## Progress report: searching crystals that contain barium for a given formation energy

I have 11 crystals that contain barium to choose from, and I want one with a formation energy of −1.795 eV/atom within 0.040 eV/atom. I compute the formation energy for one candidate at a time, with PBEsol in VASP.

For each candidate, the mean nearest-neighbour distance from earlier calculations is listed below.

```
candidate          mean nearest-neighbour distance (Å)
Ba2MgO3 (P-3m1)                                 2.5054
Ba3RhSbO7 (I4mm)                                2.1741
Ba2YNbO6 (Fm-3m)                                2.2114
BaHgF4 (R-3m)                                   2.4458
BaNaSi4 (P2/m)                                  2.6262
BaSr3Sn4O8 (P1)                                 2.2107
BaNbAl2O6 (I-42m)                               2.0098
Ba2HfTiS6 (Fm-3m)                               2.6023
Ba2Li3LaO7 (Pmmm)                               2.1121
BaS (zinc blende)                               3.0033
Ba2TiSnO6 (P4mm)                                2.1356
```

Earlier results for crystals that contain barium indicate that the formation energy tends to be higher when the mean nearest-neighbour distance is larger, so I chose candidates with this in mind.

The first candidate is BaSr3Sn4O8, with a formation energy of −2.104 eV/atom.

Since the result is too low, I moved to BaHgF4, whose mean nearest-neighbour distance is larger at 2.4458 Å. The result is −2.603 eV/atom.

For BaHgF4 the value moved the wrong way, contrary to what the rule of thumb suggests. So the mean nearest-neighbour distance does not decide everything, and I carry on. Since the result is too low, I moved to BaNaSi4, whose mean nearest-neighbour distance is larger at 2.6262 Å. The result is −0.178 eV/atom.

From a linear estimate over the last two runs, the mean nearest-neighbour distance should be about 2.5059 Å. The closest remaining candidate is Ba2MgO3 at 2.5054 Å, which gives −2.433 eV/atom.

A straight line through the last two results puts the target at a mean nearest-neighbour distance of about 2.5396 Å. Of the remaining candidates, Ba2HfTiS6 comes nearest (2.6023 Å), and it gives −1.773 eV/atom.

This crystal meets the target of −1.795 eV/atom, and I stopped the search here.